Using WC in SIESTA 5.4.2, I calculate the minimum direct gap of 11 crystals that contain selenium one by one until one comes to 1.8 eV, within 0.1 eV. Earlier calculations give the formation energy for each candidate, as listed here.

```
candidate           formation energy (eV/atom)
Zn4Hg4Se3S5 (Cm)                       -0.5569
Pb3TeSe2 (Immm)                        -0.5351
Sc2AgAsSe2 (I-4m2)                     -0.9214
Mg5Se4S (I-4m2)                        -1.3061
ZnCd4Te4Se (R3m)                       -0.2880
Cd7Te5SeS (Cm)                         -0.3355
Cd5Se4S (I-4m2)                        -0.5825
Mg3Hg2SeS4 (R3m)                       -0.9553
Zn4TeSe2S (Pmm2)                       -0.5582
Mg5Cd3Se8 (P222)                       -0.9780
NaLiCu2Se2 (P4mm)                      -0.6345
```

For crystals that contain selenium, a higher formation energy has mostly gone with a smaller minimum direct gap in earlier results, and this guides my choice.

For Mg3Hg2SeS4, the first candidate, I get a minimum direct gap of 0.3 eV.

The result is below the target. I therefore choose Mg5Se4S, with a lower formation energy of -1.3061 eV/atom, and get 2.6 eV.

The result is above the target. I therefore choose Mg5Cd3Se8, with a higher formation energy of -0.9780 eV/atom, and get 1.8 eV.

This is the crystal I was after, which ends the search.